For YFeO3 (P6_3/mmc), the goal is a density of 4.84 g/cm³, with a tolerance of 0.01 g/cm³. The setting to vary is the biaxial strain in the (0001) plane, and each run is a MACE-MPA-0 calculation in MACE. The available runs cover 0, +1.5, +3 and +4.5 % and nothing in between.

The first run, at +3 %, gives 4.74 g/cm³. So far the result is too low, and stretching a crystal usually lowers its density. That points the search toward 0 %, where the value becomes 4.84 g/cm³. The value meets the target of 4.84 g/cm³ within the tolerance. The search is complete after two runs.